The aim is to find, among 14 crystals of space group I4/m, a crystal with a transverse speed of sound of 1.55 km/s, allowing 0.10 km/s. Calculations with PET-OMAD-S in UPET 0.3.1 are done for one candidate after another. Earlier calculations provide the mean nearest-neighbour distance for all of the candidates, summarised in the table that follows.

```
candidate  mean nearest-neighbour distance (Å)
YIn4N5                                    2.28
ScAu4                                     2.85
Ni4W                                      2.51
Ni4Mo                                     2.50
Y4HfN5                                    2.32
Sc4AlN5                                   2.16
B2Te5                                     2.39
In2Te5                                    2.86
Sn4S5                                     2.70
ScAg4                                     2.88
Sc4InN5                                   2.19
Ti5S4                                     2.44
Hf5CN4                                    2.24
CdPb4Te5                                  3.09
```

The choice of candidates is guided by earlier results for crystals of space group I4/m, in which a larger mean nearest-neighbour distance usually came with a lower transverse speed of sound.

The first candidate is Sn4S5, and its transverse speed of sound comes out as 2.04 km/s.

As the value is too high, the next candidate should have a larger mean nearest-neighbour distance. For ScAu4, with 2.85 Å, the calculation gives 1.69 km/s.

Fitting a straight line to the last two results places the target at a mean nearest-neighbour distance of about 2.91 Å. Among those left, ScAg4 with 2.88 Å comes closest, and the calculation returns 2.12 km/s.

Against the guiding tendency, ScAg4 ends up further from the target, a reminder that the mean nearest-neighbour distance is not all that counts. We carry on. Since the value is too high, we move to a crystal with a larger mean nearest-neighbour distance, namely CdPb4Te5 at 3.09 Å. Its result is 1.55 km/s.

That crystal meets the target within the tolerance, so the search concludes here, having taken four runs.